## Matching a wanted density among crystals that contain tin

Which of 13 crystals that contain tin has a density of 5.7 g/cm³, give or take 0.2 g/cm³? To answer this, we calculate the density of one candidate after another, using SevenNet-l3i5 in SevenNet.

To guide the choice, the table below lists the mean atomic mass of each candidate, which is already known.

| candidate | structure | mean atomic mass (u) |
|---|---|---|
| Ru4GeSn3 | R3 | 104 |
| CuAuSnBi | P3m1 | 147 |
| Ca2SnPbO6 | P4/mmm | 50 |
| CuAg2PdSn2 | Immm | 104 |
| Sn2SeO3 | R-3m | 61 |
| SnPbO3 | I4/m | 75 |
| Ag3Pt3SnSb | Pmm2 | 144 |
| ScAuSn | half-Heusler | 120 |
| MgZn2CdSn2O8 | C2/m | 45 |
| TiCd2SnO6 | R3 | 49 |
| Cu2AgSn | Pm | 88 |
| Sn2Pb4P2O13 | Imm2 | 64 |
| Si2SnC3 | P3m1 | 35 |

The choice of candidates is guided by earlier results for crystals that contain tin, in which a higher mean atomic mass mostly comes with a higher density.

The calculation for Si2SnC3, our first candidate, yields 4.6 g/cm³.

The result lies below the target. Following the rule of thumb, we pick a crystal whose mean atomic mass is higher, namely Ca2SnPbO6 (50 u), and obtain 5.8 g/cm³.

This crystal is therefore the one we were looking for, and the search ends here.